The task is to find the pressure at which AlRh (CsCl type) has a Fermi velocity of 5.94 ×10⁵ m/s, within 0.03 ×10⁵ m/s. Calculations with PBEsol in SIESTA 5.4.2 provide the answer. Only the settings 0, 5, 10 and 15 GPa are available for runs.

Run one uses 0 GPa and returns 5.72 ×10⁵ m/s. The first value is too low, and the setting behind it already lies at the edge of the range. The remaining candidates all lie on one side, and 5 GPa comes next. It yields 5.92 ×10⁵ m/s. The value is within the tolerance, and the search ends after two runs.